**Worked solution: a target maximum zone-centre phonon frequency without LO shift among crystals of space group P3m1**

I want to find, among 9 crystals of space group P3m1, one with a maximum zone-centre phonon frequency without LO shift of 394 cm⁻¹ within 30 cm⁻¹. Each candidate is calculated separately with PBE in the unnamed code. Here is the volume per atom of each candidate as known from earlier calculations.

| candidate | volume per atom (Å³) |
|---|---|
| B2PN | 8.86 |
| Cd4Hg2TeS5 | 27.81 |
| CsAu3SbCl | 35.80 |
| MgCdSeS | 26.35 |
| HgSiN2 | 12.67 |
| Sr3SiSe | 35.38 |
| GaB2Sb2As | 20.19 |
| InBPN | 14.12 |
| Cd4Pb2TeS5 | 30.36 |

I choose using a trend from earlier results for crystals of space group P3m1: where the volume per atom is larger, the maximum zone-centre phonon frequency without LO shift is mostly lower.

First I calculate Sr3SiSe: 249 cm⁻¹.

The value is too low, so the next candidate is Cd4Pb2TeS5, with a smaller volume per atom of 30.36 Å³. It yields 271 cm⁻¹.

Since that falls short, I pick MgCdSeS, with the smaller volume per atom of 26.35 Å³. Its result is 292 cm⁻¹.

Too low. I move to a smaller volume per atom and choose GaB2Sb2As (20.19 Å³), which gives 598 cm⁻¹.

Result of the search: none. With the rule I applied and the values obtained in four runs, the wanted volume per atom should be between 20.19 Å³ and 26.35 Å³. I checked the untried candidates, and none of them has a volume per atom in that range. The nearest of the computed results belongs to MgCdSeS, at 292 cm⁻¹.